The aim is the share of Sc replaced by Y that brings the Young's modulus of Sc2InN3 (Pmmm) to 241 GPa, within 2 GPa. Calculations with MACE-MPA-0 in MACE answer this. The accessible settings are limited to 25, 50, 75 and 100 %.

Starting at 75 %, the result is 253 GPa. The result is above the target. To find the direction, a second run is made at 100 %, which gives 240 GPa. The result matches the target of 241 GPa within tolerance, and no further runs are needed.